Using PBEsol in the unnamed code, we search for the pressure that gives ZrSe2 (CdI2 type) a volume per atom of 20.70 Å³, within 0.20 Å³. Calculations were possible only at -2, -1, 0, 0.3, 1.5, 3, 5, 7.5 and 10 GPa.

We start at 0 GPa, which gives 22.61 Å³.
The value so far is too high. Since pressure lowers the volume per atom, the next setting should lie on the side that corrects this, so we try 0.3 GPa, which gives 22.47 Å³.
The straight line through the last two points meets the target at roughly 4.09 GPa. At 5 GPa, the closest available setting, the result is 20.79 Å³.
With this result inside the tolerance, we can stop the search.